## Finding a crystal with a chosen Young's modulus among crystals of space group Pmmm that contain silver

Which of 11 crystals of space group Pmmm that contain silver has a Young's modulus of 68 GPa, within 6 GPa? I calculate the Young's modulus candidate by candidate with MACE-MPA-0 in MACE.

Known values of the formation energy, from earlier calculations, for each candidate:

| candidate | formation energy (eV/atom) |
|---|---|
| Al6Cu5Ag | -0.1318 |
| Al7Ag | 0.0034 |
| Ga2Co3Ag3 | 0.1532 |
| Ta2AgAu | 0.1559 |
| Ga2Ni3Ag3 | -0.0183 |
| CoAgPtRu | 0.3707 |
| AlCuAgPt | -0.3793 |
| NbCoAgRh | 0.0331 |
| Ga2Fe3Ag3 | 0.1411 |
| CoAgRu2 | 0.4926 |
| NbCoCuAg | 0.2465 |

Earlier results for crystals of space group Pmmm that contain silver show that those with a higher formation energy mostly have a higher Young's modulus. I use this to guide the choice of the next candidate.

My first calculation is for Ga2Fe3Ag3. It gives 103 GPa. The last value is too high. I continue with Ga2Ni3Ag3, whose formation energy of -0.0183 eV/atom is lower, and get 104 GPa. The result for Ga2Ni3Ag3 moved away from the target, against the rule of thumb. The formation energy is clearly not all that counts. I continue the search. With the result above the target, I go to a lower formation energy and calculate Al6Cu5Ag (-0.1318 eV/atom). It gives 68 GPa. This crystal is the one I was looking for, so the search ends here.